At which biaxial strain in its plane does the electron affinity of HfSeS (single layer) come to 5.36 eV, within 0.01 eV? This is determined below with LDA in Quantum ESPRESSO. The settings considered here are restricted to 0, +0.8, +1.6 and +2.4 %.

At 0 %, a value of 5.42 eV is obtained. Since the result at the outermost setting already exceeded the target, only settings on one side were left. The calculation was then repeated with +0.8 %, which gave 5.39 eV. A linear estimate from the last two runs places the target near +1.60 %. The closest setting available is +1.6 %, and it yields 5.36 eV. With this value, the target of 5.36 eV is met within the tolerance, so the search was ended after three runs.